The aim is to find the pressure that brings the density of RbGeIBr2 (P4/mmm) to 4.4 g/cm³, with a tolerance of 0.1 g/cm³. Runs were done with PET-MAD-S 1.6 in UPET 0.3.1. It should be kept in mind that calculations are possible at 0, 2, 4 and 8 GPa and at no other settings.

A first calculation was made at 0 GPa, giving 4.1 g/cm³.
The value so far is too low. Since pressure raises the density, the next run uses 2 GPa, which gives 4.4 g/cm³.
The target of 4.4 g/cm³ is thus met within tolerance, and the search stops here.